**In2AsP (R3m): the biaxial strain in the (0001) plane that gives a chosen volume per atom**

The volume per atom of In2AsP (R3m) is to be brought to 26.25 Å³, within 0.07 Å³, by choosing the biaxial strain in the (0001) plane. The calculations use GPAW 26.7.0 with PBEsol. Calculations can be done at -2, -1, 0, +1 and +2 % and at no other setting.

Starting at 0 %, the result is 26.63 Å³. It is known that stretching a crystal usually gives it more volume. With the current value too high, the search continues at -2 %, which yields 25.90 Å³. A straight line through the last two runs reaches the target at about -1.0 %. The nearest setting available is -1 %, which gives 26.26 Å³. This agrees with 26.25 Å³ to within the tolerance, and the search is complete.

For reference, the runs are listed below in the sequence in which they were performed.

```
strain (%)  volume per atom (Å³)
0                          26.63
-2                         25.90
-1                         26.26
```